One at a time, 15 crystals that contain palladium are calculated with PBE in Quantum ESPRESSO 7.5 until one shows a density of 5.4 g/cm³, within 0.2 g/cm³.

Already known for each candidate is the mean atomic mass, given in the following table.

| candidate | mean atomic mass (u) |
|---|---|
| ZnNi2PdSb4 (P2/m) | 97.0 |
| Cr6PdIr (P-6m2) | 76.3 |
| Pd4TeS7 (R3) | 64.8 |
| Pd2Pt4Ge3 (Amm2) | 134.6 |
| LiY3Cd2Pd2 (R-3m) | 88.9 |
| FeCo2Pd (P4mm) | 70.0 |
| LiIn2Pd (Heusler) | 85.8 |
| MnPd (CsCl type) | 80.7 |
| Fe2Co3Pd3 (P-4m2) | 76.0 |
| NiPdSiGe (Pmc2_1) | 66.5 |
| LaPd3 (Cu3Au type) | 114.5 |
| Cs2AgPdF6 (Fm-3m) | 59.4 |
| PdTe2 (CdI2 type) | 120.5 |
| CoPd2Si6 (I4/mmm) | 48.9 |
| Pd2TeSe (P-6m2) | 104.9 |

Among crystals that contain palladium, a higher mean atomic mass has mostly gone with a higher density in earlier results, and this guides the search. For Pd2TeSe, the first candidate, the result is 8.5 g/cm³. Too high a result calls for a lower mean atomic mass, and FeCo2Pd, with 70.0 u, gives 9.4 g/cm³. Contrary to the rule of thumb, FeCo2Pd moved the result away from the target. The mean atomic mass therefore does not decide everything, and the search continues. With the result above the target, CoPd2Si6 is chosen for its lower mean atomic mass of 48.9 u. It gives 5.4 g/cm³. Since this is within the tolerance of the target value, this crystal is the one that was looked for, found after three runs.